Among 10 crystals that contain tellurium, which one has a density of states near the Fermi level of 0.681 states/eV per atom? The tolerance is 0.020 states/eV per atom. Candidates are calculated one after another with revPBE in SIESTA. Before these calculations, all structures had been relaxed with PBEsol.

Each candidate's mean atomic mass is already known. The table below shows these values.

```
candidate,mean atomic mass (u)
ZrWTe8 (P422),129.6
RhTe2 (Pnnm),119.4
GaIn2Te2Se (P3m1),105.6
AgInTe2 (R3m),119.5
FeCoTeC (Pmn2_1),63.6
FeRuTeC (Pmn2_1),74.1
CrTe (NiAs type),89.8
FeIrTeC (Pmn2_1),96.9
HfWTe8 (P422),138.3
MnCdTe2 (P-3m1),105.6
```

Earlier results for crystals that contain tellurium show that those with a higher mean atomic mass mostly have a lower density of states near the Fermi level. This trend guides the choice of candidates. First, AgInTe2 is calculated. The result is 0.448 states/eV per atom. Too low, so we move to a lower mean atomic mass. The candidate is CrTe, at 89.8 u. The calculation yields 0.609 states/eV per atom. A straight line through the last two results puts the target at a mean atomic mass of about 76.5 u. Of the crystals left, FeRuTeC comes nearest with 74.1 u, and it gives 0.722 states/eV per atom. The search does not find the wanted crystal. Its mean atomic mass is expected between 74.1 u and 89.8 u, according to the results and the guiding rule. No untried candidate has a mean atomic mass in that interval. The best result so far belongs to FeRuTeC, with 0.722 states/eV per atom. This conclusion rests on three runs in total.